In this example, the question is which of 15 crystals of space group R-3 has a maximum zone-centre phonon frequency without LO shift of 783.32 cm⁻¹, within 20.00 cm⁻¹. We calculate the maximum zone-centre phonon frequency without LO shift for one candidate at a time, using PET-MAD-S 1.6 in UPET. From earlier calculations we already know the bulk modulus of each candidate. The table lists them.

```
candidate   bulk modulus (GPa)
Li2VSbO6                163.42
MgTiO3                  166.96
ZrAg2WO6                168.11
Si                       81.30
HfCu2WO6                214.85
HfZnF6                   14.54
Al6Ag                    91.75
ZnSnO3                  170.08
In7CCl12                 24.98
Li6MoO6                  94.11
Li2MoGeS6                57.53
LiBiBr6                  14.49
CuAuSn2                  82.24
Li2MoGeSe6               47.45
ZnSiO3                  212.29
```

For crystals of space group R-3, earlier results show a common pattern: when the bulk modulus is higher, the maximum zone-centre phonon frequency without LO shift is mostly higher as well. Let's use that to pick candidates.

The first candidate is HfCu2WO6, and its maximum zone-centre phonon frequency without LO shift comes out as 807.47 cm⁻¹. Because the result is too high, we choose ZnSiO3, whose bulk modulus of 212.29 GPa is lower. Its result is 791.36 cm⁻¹. That value is close enough to the target of 783.32 cm⁻¹, and this crystal is the one the search was after. It took two runs.